Task: among 10 crystals that contain aluminium, find one with an effective hole mass of 0.661 mₑ ± 0.050 mₑ. Candidates are calculated one by one with rVV10 in the unnamed code. From earlier calculations, the band gap is available for every candidate. These values are tabulated below.

| candidate | structure | band gap (eV) |
|---|---|---|
| Al2GaB3N6 | P-6m2 | 0.88 |
| ZnAlGaSiAs4 | I-4 | 0.66 |
| AlBP2 | Amm2 | 0.75 |
| ZnAl2SiAs4 | I-42m | 1.04 |
| AlGaS2Br2 | Pmm2 | 1.33 |
| Al4Si4Te3S | Pm | 0.91 |
| RbKAl2Br8 | Cmmm | 2.01 |
| AlB2N3 | Fmm2 | 2.99 |
| AlB5P6 | P-62m | 0.47 |
| Al3B4N7 | Cm | 2.76 |

For crystals that contain aluminium, a larger band gap has mostly been found together with a larger effective hole mass in earlier results. The next candidate was selected on this basis.

For Al3B4N7, taken first, the effective hole mass is found to be 1.368 mₑ. The value exceeds the target. A smaller band gap is chosen, that of AlGaS2Br2 (1.33 eV), giving 0.649 mₑ. The crystal sought is therefore this one. No further candidates were examined.